The aim is to find, among 11 crystals that contain osmium, one with a density of 21.78 g/cm³ to within 0.50 g/cm³. Each candidate was calculated in turn with LDA in GPAW.

Each candidate's mean atomic mass, already known, is given below.

| candidate | structure | mean atomic mass (u) |
|---|---|---|
| YOs2Si2 | I4/mmm | 105 |
| Fe3OsC4 | R3 | 51 |
| Al2NiOs | P4/mmm | 76 |
| TiOs | CsCl type | 119 |
| Os7Re | P-6m2 | 190 |
| OsAs2 | Pnnm | 113 |
| Al4CoOs3 | Im-3m | 92 |
| OsO2 | rutile | 74 |
| Al4Co3Os | Im-3m | 59 |
| OsRe7 | P-6m2 | 187 |
| Fe6RuOsC8 | R3 | 45 |

Among earlier results for crystals that contain osmium, those with a higher mean atomic mass mostly have a higher density, which guides the choice here.

We began with OsO2, which gives 12.17 g/cm³. Too low. A higher mean atomic mass should help, so Os7Re (190 u) comes next, giving 23.11 g/cm³. From the last two runs, a linear estimate points to a mean atomic mass of about 176 u. OsRe7, with 187 u, is closest among the rest and yields 21.92 g/cm³. This is the crystal sought, so the search ends here.